Let's find the biaxial strain in the (110) plane at which the lattice thermal conductivity at 300 K of BAs (zinc blende) hits 1450.78 W/(m K), within 10.00 W/(m K). We use VASP 6.6.1 with r2SCAN for each run. The settings we can run are -1, 0, +1 and +2 %, and those are the only ones available to us.

A first run at 0 % gives 1416.03 W/(m K).
That falls short of the target. Since one run can't show the direction, we also try +1 %, which gives 1336.81 W/(m K).
The last step took us further from the target, so we switch sides and run at -1 %. The result is 1456.24 W/(m K).
That falls within the tolerance, so we are done.
Between the runs, we can interpolate: exactly 1450.78 W/(m K) would come at about -0.86 %.

Laid out in order, the runs look like this.

```
strain (%)	lattice thermal conductivity at 300 K (W/(m K))
0	1416.03
1	1336.81
-1	1456.24
```